### Matching a required maximum zone-centre phonon frequency without LO shift among crystals that contain thallium

Of 8 crystals that contain thallium, one is sought whose maximum zone-centre phonon frequency without LO shift comes to 127.70 cm⁻¹, within 20.00 cm⁻¹. Each candidate is calculated in turn with r2SCAN in the unnamed code.

From earlier calculations, the candidates have the following values of volume per atom:

```
candidate           volume per atom (Å³)
AlTlAsP (Pmm2)                     24.97
Sc3Tl (Cu3Au type)                 23.14
TlCu2BSe4 (I-4)                    21.08
LiIn2TlC2 (P-6m2)                  18.35
TlAgTe (Pnma)                      28.51
TlCuTe2 (I-42d)                    31.46
Tl4Bi3Sb (I4/mmm)                  31.23
Th2Tl (I4/mcm)                     31.24
```

Earlier results for crystals that contain thallium show that those with a larger volume per atom mostly have a lower maximum zone-centre phonon frequency without LO shift. This guides the choice among the candidates. First comes AlTlAsP. Its maximum zone-centre phonon frequency without LO shift is 400.32 cm⁻¹. The result is too high. A crystal with a larger volume per atom follows, TlAgTe at 28.51 Å³, and gives 127.41 cm⁻¹. This crystal meets the target of 127.70 cm⁻¹ within the tolerance and is the one that was looked for.